## Finding the strain along [100] under uniaxial stress at which SiGeSn (Imm2) reaches a chosen mean nearest-neighbour distance

The aim here is a mean nearest-neighbour distance of 2.5507 Å for SiGeSn (Imm2), accurate to 0.0010 Å, and the setting to vary is the strain along [100] under uniaxial stress. All runs use LAK in VASP 6.6.1. The calculations are limited to a fixed set of settings, namely 0, +1, +2 and +3 %, and no values in between are available.

We begin at 0 % and obtain 2.5381 Å. The value so far is too low. Since stretching a crystal usually moves its atoms apart, the next setting should lie on the side this indicates, and so we take +2 %, which gives 2.5512 Å. This result is within the tolerance, so the search is finished.